The aim is to find the biaxial strain in the (001) plane at which the density of BaSrSb4O12 (P2/m) reaches 5.413 g/cm³, within 0.007 g/cm³. This is determined by calculations with PBE in VASP. The admissible settings for a run are limited to -2.25, -1.5, -0.75 and 0 %.

The first run, at 0 %, gives 5.285 g/cm³. At this stage the result was too low. It is known that stretching a crystal usually lowers its density. Accordingly, the search moved to −1.5 %, where the calculated value was 5.373 g/cm³. A linear estimate from the last two runs places the target near −2.18 %. The closest available setting is −2.25 %, which gives 5.417 g/cm³. This satisfies the tolerance. In total the search comprised three runs.